AlGaIn2N4 (Cm): tuning the mean nearest-neighbour distance through the strain along [100] under uniaxial stress

Calculations with PBE in VASP 6.6.1 are used to find a strain along [100] under uniaxial stress for AlGaIn2N4 (Cm). At that setting, the mean nearest-neighbour distance should equal 1.982 Å within 0.001 Å. Only the settings -2, -1, 0, +1 and +2 % can be computed. Values between them are not available.

A first calculation at +2 % yields 1.995 Å. The current value is too high. We recall that stretching a crystal usually moves its atoms apart. This points to +1 % as the next setting, and the calculation gives 1.992 Å. Drawing a straight line through the last two points, we expect the target near -2.3 %. The run at -2 %, the nearest setting, gives 1.982 Å. That value falls within the tolerance, and the search stops here.